At which biaxial strain in the (110) plane does the volume per atom of PrAl2Au2 (P4/nmm) reach 20.68 Å³, within 0.02 Å³? To answer this, we ran SevenNet-l3i5 calculations in SevenNet 0.13.0. The available runs cover -1.5, -0.75, 0, +0.75 and +1.5 %, and nothing in between or beyond.

At +0.75 %, the first result is 20.93 Å³. So far the result is too high. We know that stretching a crystal usually gives it more volume, so the search moves to 0 %. That run gives 20.84 Å³. A linear estimate from the last two runs points to about -1.33 %. We use -1.5 %, the closest setting available, and get 20.67 Å³. That result is within the tolerance, which ends the search.

To keep track, the runs above are listed again in the table, in the same order in which they were made.

```
strain (%)  volume per atom (Å³)
0.75                       20.93
0                          20.84
-1.5                       20.67
```